Using PBE in VASP, we search for the biaxial strain in the (001) plane that gives AlFe (CsCl type) an in-plane stress of 2.563 GPa, within 0.500 GPa. The settings available for the runs were -2, -1, +1 and +2 %, and no others.

The search begins at +2 %, with a result of 4.223 GPa.

The value so far is too high. Since more stretching needs more tensile stress, the next setting should lie on the side that corrects this, so we try -1 %, which gives -2.502 GPa.

A linear estimate from the last two runs puts the target near +1.3 %, so we run at +1 %, the closest setting available, and get 2.265 GPa.

That is close enough to the target of 2.563 GPa, and the search stops after three runs.